# Dependence of the band gap of CdGe2SnO7 (C2) on biaxial strain in the (001) plane

The aim is to find the biaxial strain in the (001) plane at which the band gap of CdGe2SnO7 (C2) reaches 2.65 eV, within 0.01 eV. Calculations with r2SCAN in GPAW 26.7.0 are used to answer this. Calculations are available only at -2.4, -1.6, -0.8 and 0 %, so the question can be answered only for these settings.

The search begins at 0 %, where the result is 2.59 eV. Because the opening run at the extreme end of the range already produced a value below the target, the search could move in one direction only. At -0.8 % the result was 2.62 eV. Drawing a straight line through the two most recent results puts the target near -1.60 %. The closest setting that can be used, -1.6 %, yields 2.65 eV. In total three runs were needed, as this result falls within the tolerance.